We look for the share of In replaced by Al at which GaIn5Te2Se4 (single layer) has a lattice parameter b of 20.561 Å, within 0.060 Å, using PBEsol calculations in VASP. Calculations are available only at the following settings: 0, 40, 60, 80 and 100 %.

A first calculation at 60 % yields 20.342 Å. The value is below the target, but the direction is not yet known, so we try 40 %. This gives 20.548 Å. The result is close enough to the target of 20.561 Å, and the search stops here.